# Screening crystals of space group Fm-3m by density of states near the Fermi level

We search 9 crystals of space group Fm-3m for a density of states near the Fermi level of 0.20 states/eV per atom, within 0.04 states/eV per atom. Each candidate is calculated in turn with rSCAN in VASP. Structures were taken from an earlier relaxation with r2SCAN. We already have the mean atomic mass for every candidate, as follows.

| candidate | mean atomic mass (u) |
|---|---|
| Ni7Sb | 66.6 |
| RbLaV2O6 | 42.2 |
| Sr2NbPbO6 | 57.1 |
| Pt7Sb | 185.9 |
| Ir7Sb | 183.4 |
| TiTaPb2O6 | 73.9 |
| Pd7Sb | 108.3 |
| Sr2PdWO6 | 56.1 |
| SrCaNb2O6 | 41.0 |

In earlier results for crystals of space group Fm-3m, mean atomic mass and density of states near the Fermi level mostly rise together. We pick candidates with this in mind. The first candidate is TiTaPb2O6. Its density of states near the Fermi level comes out at 0.30 states/eV per atom. Too high. Next is Sr2NbPbO6, whose mean atomic mass is lower at 57.1 u. The result is 0.18 states/eV per atom. This meets the target of 0.20 states/eV per atom. The search ends here.